Here I try to find, out of 11 crystals that contain cerium, one whose density of states near the Fermi level is 3.050 states/eV per atom within 0.080 states/eV per atom. Each candidate is calculated separately with PBEsol in VASP. The mean nearest-neighbour distance of each candidate is known from earlier calculations and is listed below.

```
candidate,structure,mean nearest-neighbour distance (Å)
CePt,CsCl type,3.04
Sr2CeWS6,P4/mmm,2.63
Li3Ce2Ag,R-3m,2.87
Ce3InO,Pm-3m,2.61
CeMoSi,P4/nmm,2.71
CeNi2B2C,I4/mmm,1.86
CeFeCoGe2,I-4m2,2.47
Ce2CuO4,I4/mmm,2.17
CeCdCuO4,I4mm,2.11
Ce2TiAlO6,P4/mmm,2.04
Ce2AsO2,I4/mmm,2.48
```

I chose candidates with this in mind: among crystals that contain cerium, earlier results show that the density of states near the Fermi level is mostly higher where the mean nearest-neighbour distance is larger.

For Ce2CuO4, the first candidate, I get 1.330 states/eV per atom.

That is too low, so I take a crystal with a larger mean nearest-neighbour distance next: Li3Ce2Ag, with 2.87 Å. It gives 2.552 states/eV per atom.

The last result falls short, so I turn to CePt, whose mean nearest-neighbour distance of 3.04 Å is larger. This gives 3.057 states/eV per atom.

So this crystal is the one I was looking for, found after three runs.